The task is to find the pressure at which TaBiSe2S2 (P3m1) has a volume per atom of 20.4 Å³, within 0.1 Å³, using PBE+D3(BJ) in the unnamed plane-wave code. Calculations are available only at the following settings: 0, 1.5, 3 and 4.5 GPa.

A first run is made at 0 GPa. It gives 22.4 Å³. Because pressure lowers the volume per atom and the value so far is too high, 3 GPa is the setting to try next. It gives 21.0 Å³. A straight line through the two latest runs gives about 4.3 GPa. Rounded to the nearest setting, 4.5 GPa, the run yields 20.4 Å³. The value falls inside the tolerance around the target, 20.4 Å³, and the search ends.